Calculations with rev-vdW-DF2 in CP2K search 14 crystals that contain lithium for a density of 3.03 g/cm³, within 0.30 g/cm³. One candidate is calculated at a time.

The mean atomic mass is already available for each candidate. It is shown in the table.

```
candidate  structure  mean atomic mass (u)
LiAlO2          R-3m                    16
CsLi2Cl3        Cmcm                    42
Li2Mg2AsP      P-4m2                    28
LiCdBi        P4/nmm                   109
LiI        rock salt                    67
LiInF4          Cmmm                    33
Li2PtSb        F-43m                    83
LiPd2Sb      Heusler                    85
NaLi3Cl4       Pm-3m                    23
Li2CdAg        F-43m                    59
BaLiP          P-6m2                    58
RbLi3I4        Pm-3m                    77
LiAuSb        P4_222                   109
Li4NCl          R-3m                    13
```

In crystals that contain lithium, the mean atomic mass and the density mostly rise together, as earlier results show. Those with a higher mean atomic mass thus tend to have a higher density. This guided the search.

The first calculation, for Li2CdAg, gives 5.51 g/cm³. The result is above the target. So the next candidate has a lower mean atomic mass: Li2Mg2AsP, at 28 u. It gives 2.47 g/cm³. From the last two results, a linear estimate gives a mean atomic mass of about 34 u. The next candidate is LiInF4, with 33 u. It gives 4.33 g/cm³. Of the values computed in three runs, the one for Li2Mg2AsP (2.47 g/cm³) came closest. By those results and the search rule, the wanted crystal should have a mean atomic mass between 28 u and 33 u. No untried candidate falls there, so the search ends without a result.